This entry records a search for the biaxial strain in the (0001) plane at which In6WO12 (R-3) attains a mean nearest-neighbour distance of 2.0365 Å to within 0.0020 Å, using PBEsol in GPAW. For this question the available runs cover 0, +1.5, +3 and +4.5 % only.

The opening run is made at 0 % and comes out at 2.0211 Å. So far the result is too low. It is known that stretching a crystal usually moves its atoms apart, so +3 % is the natural next step, and it gives 2.0517 Å. A linear estimate from the last two results puts the target near +1.5 %, so the next run is at +1.5 %, the closest setting available, and gives 2.0363 Å. This meets the target: at +1.5 % the value is 2.0363 Å, found after three runs.